# Mean nearest-neighbour distance among crystals that contain nickel

This search looks for a crystal among 8 crystals that contain nickel whose mean nearest-neighbour distance comes to 2.5141 Å, to within 0.0090 Å. Each is calculated in turn with PBEsol in the unnamed plane-wave code. Mean atomic mass is already known for all candidates:

| candidate | mean atomic mass (u) |
|---|---|
| Fe3Ni8Au (Pmmm) | 70 |
| NiRu (P4/nmm) | 80 |
| Co2NiRuSi8 (Pmmm) | 42 |
| Mn2FeCo2Ni7 (Pm) | 58 |
| TiAlNiIr (P4mm) | 81 |
| In3Ni5AgAu7 (Amm2) | 133 |
| NiSiC (half-Heusler) | 33 |
| Ni3Pd4 (R-3m) | 86 |

The choice follows a trend seen before in crystals that contain nickel. A higher mean atomic mass there mostly means a larger mean nearest-neighbour distance. Starting with Fe3Ni8Au, the mean nearest-neighbour distance comes out as 2.4628 Å. Result too low. Next candidate TiAlNiIr, mean atomic mass 81 u, higher than before. Result 2.5499 Å. Linear estimate: mean atomic mass near 76 u. NiRu, at 80 u, is nearest among those left and gives 2.5137 Å. That matches the target of 2.5141 Å, so this crystal is the answer. Search closed after three runs.